## Search over share of S replaced by Se for a wanted lattice parameter a in W3MoTe2S6 (Pm)

Goal: the share of S replaced by Se at which W3MoTe2S6 (Pm) has a lattice parameter a of 5.7831 Å, within 0.0100 Å. Calculations with r2SCAN+D3(BJ) in VASP. Runs are possible only at 0, 16.7, 50, 83.3 and 100 %.

Beginning at 16.7 %: 5.6406 Å. Too low. A second run at 83.3 % shows which way to go. It gives 5.7790 Å. This lies within tolerance. No further runs are needed.